Candidates from a set of 13 crystals with the cubic perovskite structure are calculated in turn, with LDA in Quantum ESPRESSO, until one has a minimum direct gap within 0.100 eV of 3.510 eV.

The table lists the formation energy of each candidate, taken from earlier calculations.

```json
[
  {"candidate": "BaSnO3", "formation energy (eV/atom)": -2.5737},
  {"candidate": "CaHfO3", "formation energy (eV/atom)": -3.5949},
  {"candidate": "BaLiH3", "formation energy (eV/atom)": -0.6796},
  {"candidate": "CsNbO3", "formation energy (eV/atom)": -2.6990},
  {"candidate": "HfPbO3", "formation energy (eV/atom)": -2.8526},
  {"candidate": "CaSnO3", "formation energy (eV/atom)": -2.4253},
  {"candidate": "BaZrO3", "formation energy (eV/atom)": -3.6786},
  {"candidate": "SrHfO3", "formation energy (eV/atom)": -3.7353},
  {"candidate": "LiSrH3", "formation energy (eV/atom)": -0.6880},
  {"candidate": "SnPbO3", "formation energy (eV/atom)": -1.6643},
  {"candidate": "HfGeO3", "formation energy (eV/atom)": -2.4536},
  {"candidate": "SrSnO3", "formation energy (eV/atom)": -2.5539},
  {"candidate": "SrTiO3", "formation energy (eV/atom)": -3.5792}
]
```

Earlier results for crystals with the cubic perovskite structure show that those with a higher formation energy mostly have a smaller minimum direct gap. This guides the choice.

SrTiO3 is calculated first and gives a minimum direct gap of 2.210 eV. The result falls short of the target. The next candidate should have a lower formation energy, and SrHfO3, at −3.7353 eV/atom, is chosen. It yields 4.016 eV. This is too high, so a crystal with a higher formation energy is next: CaHfO3, with −3.5949 eV/atom. It gives 3.951 eV. The search yields no result. By the rule of the search and the values obtained so far, the required formation energy is between −3.5949 eV/atom and −3.5792 eV/atom. The candidates not yet tried all fall outside this range. The closest value, 3.951 eV, belongs to CaHfO3.